The aim here is to find which of 8 crystals that contain silver has an effective electron mass of 0.32 mₑ within 0.01 mₑ, calculating the effective electron mass with PW91 in FLEUR for one candidate at a time. Before these calculations, all structures were relaxed with PBE.

For each candidate, the band gap is already known from previous calculations and is shown below.

| candidate | structure | band gap (eV) |
|---|---|---|
| K4AgAuBi2 | C2/m | 0.824 |
| Ag2SiF6 | Fm-3m | 2.395 |
| K2AgBi | Cmcm | 0.716 |
| LiAg3Cl4 | C2/m | 1.474 |
| LiAg3I4 | C2/m | 1.175 |
| CsKAgSbCl6 | F-43m | 1.337 |
| CsAgF2 | R-3m | 1.983 |
| LiAgCl2 | Pmn2_1 | 2.382 |

The choice of candidates was guided by a trend seen earlier for crystals that contain silver: where the band gap is larger, the effective electron mass is mostly larger as well.

Starting with K2AgBi, the calculation yields 0.16 mₑ. As the result falls short of the target, LiAg3Cl4, with a larger band gap of 1.474 eV, is calculated next and gives 0.31 mₑ. This crystal meets the target within the tolerance and ends the search.